Setting the density of HfTiPb2O6 (I4/m) through the choice of biaxial strain in the (001) plane

Task: find the biaxial strain in the (001) plane at which HfTiPb2O6 (I4/m) has a density of 9.722 g/cm³ ± 0.020 g/cm³, using PBEsol in VASP 6.6.1. You can run the calculation at -1.6, -0.8, 0, +0.8 and +1.6 %, but at no other setting.

Starting point: 0 %, giving 9.533 g/cm³.
The current result is too low. Because stretching a crystal usually lowers its density, the step goes to −0.8 %. It gives 9.626 g/cm³.
From a straight line through the last two points, the target lies at about −1.63 %. At −1.6 %, the nearest available setting, the run gives 9.717 g/cm³.
The result is close enough to 9.722 g/cm³, and the search ends here.